Which of the 8 elemental crystals has a linear thermal expansion coefficient at 300 K of 16.24 ×10⁻⁶/K, to within 1.00 ×10⁻⁶/K? The linear thermal expansion coefficient at 300 K is calculated for one candidate at a time with PBE in VASP.

Values of shear modulus from earlier calculations are available for all candidates:

| candidate | structure | shear modulus (GPa) |
|---|---|---|
| C | diamond | 517.0 |
| Os | hcp | 259.8 |
| Li | hcp | 4.5 |
| Zr | fcc | 33.0 |
| Li | fcc | 5.7 |
| Ir | fcc | 221.0 |
| Rh | fcc | 155.4 |
| Cu | fcc | 50.5 |

Earlier results for elemental crystals show that those with a higher shear modulus mostly have a smaller linear thermal expansion coefficient at 300 K, and this guides the choice of the next candidate. The calculation for C, the first candidate, yields a linear thermal expansion coefficient at 300 K of 1.11 ×10⁻⁶/K. The result lies below the target. We therefore move to a lower shear modulus and try Os (259.8 GPa), which gives 5.12 ×10⁻⁶/K. The last result is short of the target, so the search moves to Rh, which has a lower shear modulus (155.4 GPa). It returns 8.83 ×10⁻⁶/K. As the value falls short of the target, a crystal with a lower shear modulus is chosen next. This is Cu, at 50.5 GPa, and the result is 16.35 ×10⁻⁶/K. As this falls within the tolerance, the search ends with this crystal after four runs.